# Screening crystals of space group R3m that contain germanium for a target minimum direct gap

Target: a minimum direct gap of 0.86 eV, within 0.04 eV. Candidates: 12 crystals of space group R3m that contain germanium. Method: LDA in CP2K 2026.2, one candidate at a time.

For each candidate, the mean nearest-neighbour distance is known from earlier calculations. The table shows these values.

| candidate | mean nearest-neighbour distance (Å) |
|---|---|
| Ge2Bi2Te5 | 2.9517 |
| GeSb2Te4 | 2.9575 |
| SiGe9 | 2.4043 |
| GeSnTeS | 2.7627 |
| Si3Ge | 2.3415 |
| ScGeBiTe4 | 2.9111 |
| Si7Ge | 2.3362 |
| ScGeSbTe4 | 2.8698 |
| SiGe3 | 2.3838 |
| MgGeN2 | 1.8542 |
| Ge2As2Te4S | 2.7460 |
| GeBi2Te2Se2 | 2.8899 |

The search relies on a rule for crystals of space group R3m that contain germanium. From earlier results, those with a larger mean nearest-neighbour distance mostly show a smaller minimum direct gap.

1. First candidate: GeSb2Te4. Result: 0.20 eV.
2. The result is below the target. Next is SiGe3, whose mean nearest-neighbour distance is smaller, at 2.3838 Å. It gives 0.54 eV.
3. Below the target, so we move to a smaller mean nearest-neighbour distance. Si7Ge has 2.3362 Å and gives 1.38 eV.
4. Too high. We pick a candidate with a larger mean nearest-neighbour distance, Si3Ge (2.3415 Å). The result is 1.24 eV.

After four runs, the search stopped without a hit. The expected range for the mean nearest-neighbour distance is 2.3415 Å to 2.3838 Å. This follows from the results and the rule used to pick candidates. No untried candidate is inside this range. The best result was 0.54 eV, for SiGe3.